### On the biaxial strain in the (0001) plane required for a given minimum direct gap of Al2GaInP4 (R3m)

The aim is to find the biaxial strain in the (0001) plane at which the minimum direct gap of Al2GaInP4 (R3m) equals 1.53 eV, within a tolerance of 0.01 eV. The calculations use vdW-DF2 in SIESTA 5.4.2. Prior to these calculations, all structures were relaxed with PBEsol. The set of settings at which calculations were possible is limited to -3, -2, -1 and 0 %.

The search begins at 0 %, where the value obtained is 1.36 eV. A value that is too low at an extreme setting leaves only one direction open. Accordingly, −1 % was examined next, and it gave 1.46 eV. A straight line through the last two results reaches the target at about −1.7 %. The nearest available setting is −2 %, which gives 1.53 eV. The result is therefore within the tolerance, and the search concludes.

A summary of all runs, in the sequence in which they were made, is provided below.

| strain (%) | minimum direct gap (eV) |
|---|---|
| 0 | 1.36 |
| −1 | 1.46 |
| −2 | 1.53 |